# Search over share of Se replaced by S for a target mean nearest-neighbour distance of Se (P3_221)

Using PET-OMat-S+D3(BJ) in UPET, I searched for the share of Se replaced by S at which Se (P3_221) has a mean nearest-neighbour distance of 2.3231 Å, within 0.0300 Å. Only the settings 0, 33.3, 66.7, 83.3 and 100 % are open to calculation here.

A first calculation at 100 % gives 2.0756 Å.
The first run was at an extreme setting and gave a value that was too low. Only settings on one side of it remain, so I continued with 66.7 %, which gives 2.1294 Å.
That was the right direction, but not far enough. The next run, at 0 %, gives 2.4323 Å.
Taking the last two runs and joining them by a straight line gives about 24 % for the target. Running 33.3 %, the closest available, gives 2.2598 Å.
The search ends here without a match. 0 % and 33.3 % are neighbours among the available settings, and 2.3231 Å lies between their results. Neither result is within the tolerance. Of the two, 33.3 % comes closest with 2.2598 Å. A linear interpolation places the target at about 21 %.

For reference, I give every run in the table below, in the order of calculation.

```
share replaced (%)  mean nearest-neighbour distance (Å)
100                                              2.0756
66.7                                             2.1294
0                                                2.4323
33.3                                             2.2598
```